The question here is which of 12 crystals that contain bromine has a band gap of 3.86 eV, within 0.10 eV. We calculate the band gap for one candidate at a time with LDA in PySCF 2.15.1. These calculations start from structures that had already been relaxed with r2SCAN.

Here are the candidates with their known mean atomic mass:

```
candidate                   mean atomic mass (u)
CsRbSnI5Br (Imm2)                         116.83
Cs2CdPbBrCl5 (Pmmm)                        84.26
LiBr (zinc blende)                         43.42
La2Br3Cl3 (P-3)                            77.99
RbBr (rock salt)                           82.69
CsCaBr3 (cubic perovskite)                 82.54
Cs2CdPbBr5Cl (Pmmm)                       102.04
KSnI2Br (Amm2)                             98.30
CsSnBr3 (cubic perovskite)                 98.27
Cd2Bi2S4IBr (Cm)                           97.78
Cs4Sn3PbBr12 (Im-3m)                      102.69
Cs2AgBiBr6 (Fm-3m)                        106.21
```

Earlier results for crystals that contain bromine show that those with a higher mean atomic mass mostly have a smaller band gap. We use that to pick the next candidate. The first candidate is Cs2CdPbBr5Cl, and its band gap comes out as 0.67 eV. Since that falls short, we go for a lower mean atomic mass. La2Br3Cl3, with a mean atomic mass of 77.99 u, gives 3.84 eV. This is close enough to the target of 3.86 eV, so the search ends with this crystal after two runs.